Minimum direct gap of Ge2N2O (Cmc2_1) as a function of biaxial strain in the (001) plane

At which biaxial strain in the (001) plane does the minimum direct gap of Ge2N2O (Cmc2_1) reach 3.94 eV, within 0.03 eV? Calculations with mBJ in VASP answer this. Geometries were taken from a prior relaxation with PBE. Runs are available only at 0, +1, +2 and +3 %.

The run at +2 % comes first and gives 3.75 eV. The first value falls short of the target. A run at +1 % is needed to show the direction and yields 3.94 eV. This meets the target of 3.94 eV within the tolerance, and the search stops after two runs.